For CdTe (zinc blende), the share of Cd replaced by Be is sought at which the shear modulus comes to 18.49 GPa, with a tolerance of 1.00 GPa. The runs are PBEsol calculations performed in Quantum ESPRESSO 7.5. Only the settings 0, 25, 75 and 100 % are accessible to the calculations.

A first calculation at 75 % gives 28.40 GPa. This exceeds the target. To establish which way the value changes, a second run is made at 0 %, with the result 14.11 GPa.

The straight line through the two most recent results meets the target at roughly 23 %. At 25 %, the nearest setting that can be used, the calculation gives 17.79 GPa. The result is within the tolerance, so the search is complete after three runs.